The runs below search 14 crystals that contain boron for one whose effective electron mass is 0.41 mₑ, allowing 0.03 mₑ either way. Each run covers one candidate and uses rev-vdW-DF2 in VASP 6.6.1. Previous calculations provide the minimum direct gap of each candidate. They are summarised in the table below.

| candidate | structure | minimum direct gap (eV) |
|---|---|---|
| InBN2 | Pmma | 0.3 |
| GaB3N4 | C2/m | 1.8 |
| Ga2B2AsN3 | Pmm2 | 1.5 |
| GaB5P2N4 | Cm | 1.4 |
| Al3B3PN5 | P3m1 | 0.4 |
| ScAlBN3 | P3m1 | 1.4 |
| B3AsN2 | R32 | 1.6 |
| AlB4P2N3 | Cm | 1.5 |
| BN | R3m | 4.7 |
| YGaBN3 | Cmcm | 0.6 |
| Al2B2AsN3 | Pmm2 | 1.4 |
| Ga2B2AsN3 | P-6m2 | 0.7 |
| Al3B3AsN5 | Amm2 | 0.8 |
| ScB7N8 | Cmm2 | 2.3 |

The choice of candidates is guided by earlier results for crystals that contain boron. In these, a larger minimum direct gap has mostly come with a larger effective electron mass. For the first candidate, ScB7N8, the calculation gives 0.80 mₑ. Too high, so the next choice is Ga2B2AsN3 (P-6m2), whose minimum direct gap is smaller (0.7 eV). The result is 0.18 mₑ. That is below the target. The next candidate therefore has a larger minimum direct gap: B3AsN2, at 1.6 eV, which gives 0.89 mₑ. A linear estimate from the last two results places the target near a minimum direct gap of 1.0 eV. The closest remaining candidate is Al3B3AsN5, at 0.8 eV. It gives 0.40 mₑ. It matches the target of 0.41 mₑ, so the search ends here.